Question: at which share of In replaced by Ga does InN (wurtzite) reach a lattice parameter a of 3.52 Å, to within 0.01 Å? The answer comes from PBEsol calculations run in VASP 6.6.1. The available runs cover 0, 16.7, 50, 83.3 and 100 %, and nothing in between or beyond.

Starting at 50 %, we get 3.36 Å. Too low so far. To see which way the value moves, we add a run at 0 %, which gives 3.54 Å. Since the target falls between the values at 0 % and 50 %, we try 16.7 %, which lies between the two, and get 3.48 Å. This search has no setting that works. The target of 3.52 Å sits between the results for 0 % and 16.7 %, which are next to each other among the available settings, and neither is close enough. Of the two, 0 % comes nearest with 3.54 Å. A linear interpolation gives about 6 % for the target.

The table below lists every run from the text above, from first to last.

| share replaced (%) | a (Å) |
|---|---|
| 50 | 3.36 |
| 0 | 3.54 |
| 16.7 | 3.48 |